## Crystals that contain oxygen screened by bulk modulus

Among 13 crystals that contain oxygen, one with a bulk modulus of 210.8 GPa, within 5.0 GPa, was sought. Each candidate was calculated in turn with PBEsol+D3(BJ) in SIESTA 5.4.2. Before the search, the volume per atom of each candidate was already known from earlier calculations:

| candidate | volume per atom (Å³) |
|---|---|
| MgZn3O4 (P-43m) | 11.64 |
| Ba2AgSbO6 (I4/m) | 14.27 |
| Al2O3 (R-3c) | 8.50 |
| GeO2 (rutile) | 9.56 |
| Ca2MgO3 (P-3m1) | 11.92 |
| MgZnO2 (P-4m2) | 11.74 |
| Sr6SnPbO2 (Fm-3m) | 25.62 |
| In2O3 (R-3c) | 12.82 |
| ZnSnO3 (R32) | 11.37 |
| NaLi3O2 (Pn-3m) | 9.60 |
| Sr3MgO4 (Pm-3m) | 15.17 |
| CdSnO3 (R32) | 12.90 |
| SrMgO2 (P4/mmm) | 13.61 |

In earlier results for crystals that contain oxygen, those with a larger volume per atom mostly had a lower bulk modulus, and this trend guided the search.

First, In2O3 was calculated, giving 160.0 GPa. To raise the value, a smaller volume per atom was needed. Al2O3, with a volume per atom of 8.50 Å³, came next and gave 242.8 GPa. From the last two results, a straight line pointed to a volume per atom of about 10.17 Å³. The remaining crystal closest to this was NaLi3O2, with 9.60 Å³. Its result was 77.4 GPa. The straight line through the two latest results met the target at a volume per atom of about 8.71 Å³, and GeO2, at 9.56 Å³, was the nearest candidate left. It gave 212.1 GPa. The value was within the tolerance, so this crystal was taken as the result of the search.